This part of the data set asks which of 11 crystals of space group C2/m has a minimum direct gap of 1.0 eV, within 0.1 eV. The minimum direct gap is calculated for one candidate at a time with r2SCAN in VASP. Structural relaxation was done beforehand with PBEsol, and the values here were calculated on those structures. Below, the candidates are listed with their mean atomic mass, which did not need to be calculated for the search.

\begin{tabular}{lr}
\hline
candidate & mean atomic mass (u) \\
\hline
NaTlSb2S4 & 74.89 \\
Cu2Ag3Cl5 & 62.80 \\
YScInN3 & 48.45 \\
YSc2AlN4 & 32.73 \\
Pb6Te3Se2S & 151.33 \\
Sr2HfSnN4 & 66.06 \\
YSc6InN8 & 36.59 \\
In2Si2O7 & 36.16 \\
MgSiO3 & 20.08 \\
ZnSnO3 & 46.42 \\
NaCo2AgO4 & 39.09 \\
\hline
\end{tabular}

Within crystals of space group C2/m, previous results show an opposite trend between the two properties: as the mean atomic mass increases, the minimum direct gap mostly decreases. The next candidate is chosen with this in mind.

1. The search begins with YScInN3, which gives 1.9 eV.
2. That is above the target. The next candidate therefore has a higher mean atomic mass: NaTlSb2S4, at 74.89 u, which gives 0.9 eV.

This crystal meets the target of 1.0 eV, which ends the search.